We look for a crystal with a minimum direct gap of 3.33 eV, allowing 0.08 eV, among 11 crystals of four elements. One candidate at a time is calculated with TPSS in VASP. The crystal structures were relaxed beforehand with r2SCAN, a different method from the one used for the values here.

The following table gives the known mean atomic mass of every candidate.

| candidate | mean atomic mass (u) |
|---|---|
| Li2ZrSO6 (R3) | 23.3 |
| Mg2SiGeO6 (Cc) | 24.5 |
| TaNb2PO10 (Pm) | 39.8 |
| Li2ZrWO6 (R3) | 38.5 |
| SrCaSn2O6 (P4/mmm) | 46.1 |
| ScPb2PO6 (P4/mmm) | 58.6 |
| KYZr2O6 (P4/mmm) | 40.6 |
| Li2ZrSeO6 (R3) | 28.0 |
| ZrHf2GeO8 (P2/m) | 54.1 |
| Li2ZrTeO6 (R3) | 32.9 |
| ZrHfSi2O8 (P2) | 37.8 |

Within crystals of four elements, the minimum direct gap has mostly been smaller where the mean atomic mass is higher, according to earlier results. This rule, limited to crystals of four elements, steers the choice of candidates. We begin with KYZr2O6. Its minimum direct gap comes out as 3.17 eV. The value is too low. A lower mean atomic mass should help, so Li2ZrWO6 (38.5 u) is next. Its result is 3.37 eV. That is within the tolerance of the target, and this crystal is the one we wanted.